Screening crystals of two elements by effective hole mass

This search uses HSE06+D3 in VASP 6.6.1 to calculate the effective hole mass of 8 crystals of two elements, one at a time, until one comes to 0.81 mₑ within 0.04 mₑ.

Each candidate's minimum direct gap is available from earlier work, summarised here:

```
candidate         minimum direct gap (eV)
ZrS2 (CdI2 type)                      2.6
CS2 (Pbcn)                            4.1
GaSe (R3m)                            1.9
GaSe (P-6m2)                          1.9
WS2 (R3m)                             2.4
CO2 (Pbcn)                            8.3
HgCl (I4/mmm)                         4.1
SnS2 (P2_1/c)                         3.1
```

In earlier results for crystals of two elements, a larger effective hole mass mostly came with a larger minimum direct gap, so the minimum direct gap serves as a guide. First up is GaSe (R3m), which gives 0.35 mₑ. Since the value falls short, we turn to SnS2, with a larger minimum direct gap of 3.1 eV. The result is 0.80 mₑ. This is the crystal we were looking for, found after two runs.